For BaCaMg2Zn2 (Amm2), the share of Mg replaced by Li giving a volume per atom of 26.4 Å³ within 0.1 Å³ is located with PBE calculations in VASP 6.6.1. The settings available for runs are limited to 0, 25, 50, 75 and 100 %.

The calculation at 100 % yields 25.4 Å³.

With the end of the range already tried and found too low, the remaining settings all lay on one side. Of these, 50 % was chosen next. It gave 26.0 Å³.

A linear estimate from the last two runs puts the target near 17 %. At 25 %, the closest setting available, 26.4 Å³ is obtained.

With this, 26.4 Å³ is matched within the tolerance after three runs, and the search is closed.